Among 15 crystals that contain aluminium, the one sought has a density of 6.450 g/cm³, allowing 0.090 g/cm³. Its density is obtained candidate by candidate with SevenNet-0 in SevenNet. Each candidate's mean atomic mass, known beforehand, is given in the following table.

```
candidate         structure  mean atomic mass (u)
Al5CuAg               P-6m2                  43.8
La2ScAlO6             P-6m2                  44.6
PrAl2Ag2             P4/nmm                  82.1
Al2Ga3InAs4N2            Cm                  58.8
LaAl3C3            P6_3/mmc                  36.6
ScAlGa2O6                Cm                  30.7
Al4CuRu              P4/mmm                  45.4
YScAl2In4N8            Fmm2                  47.4
AlGaIn2As2P2           Pmm2                  67.3
Al2Cu                I4/mcm                  39.2
AlGaAu         half-Heusler                  97.9
YAl2GaO6                 Pm                  30.9
ScAlIn2N4              P3m1                  44.7
Al5Ga3SbP7               Cm                  42.7
Sc3Al2InN6             C2/m                  32.3
```

Among crystals that contain aluminium, a higher mean atomic mass has mostly gone with a higher density in earlier results, and the search uses this to choose. AlGaIn2As2P2 comes first. Its density is 4.503 g/cm³. Since the result falls short of the target, AlGaAu follows, its mean atomic mass being higher at 97.9 u. The result is 8.488 g/cm³. From a linear estimate the target lies near a mean atomic mass of 82.3 u. Among the candidates left, PrAl2Ag2 at 82.1 u is closest. It returns 6.505 g/cm³. The answer is PrAl2Ag2, whose result of 6.505 g/cm³ meets the target after three runs.